The search looked for a mean nearest-neighbour distance of 2.474 Å, within 0.030 Å, among 13 crystals of three elements. Each candidate was calculated in turn in VASP 6.6.1 at the r2SCAN level. Each candidate's mean atomic mass had been known before the search and is given here.

| candidate | structure | mean atomic mass (u) |
|---|---|---|
| B2SbAs | P-4m2 | 54.58 |
| Al8Cu3Ir | C222 | 49.89 |
| Hf2AlCu | Heusler | 111.88 |
| ZrV4N5 | Immm | 36.50 |
| K4ICl3 | Pm-3m | 48.71 |
| TlCu2S2 | I4/mmm | 79.12 |
| GaB3N4 | P-43m | 19.77 |
| MgGeAs2 | R-3m | 61.69 |
| Ti5SeS3 | Cm | 46.05 |
| AlGa2As3 | Imm2 | 65.20 |
| NbWSi4 | Cmmm | 64.85 |
| Sn2Pb3S5 | C2/m | 101.93 |
| NaBiO3 | R-3c | 55.99 |

Among crystals of three elements, a higher mean atomic mass had mostly gone with a larger mean nearest-neighbour distance in earlier results. The choice was guided by this. Al8Cu3Ir was calculated first. Its mean nearest-neighbour distance was 2.521 Å. Since the value exceeded the target, the next candidate was Ti5SeS3, with a lower mean atomic mass of 46.05 u. Its result was 2.485 Å. The crystal therefore met the requirement, and the search stopped here.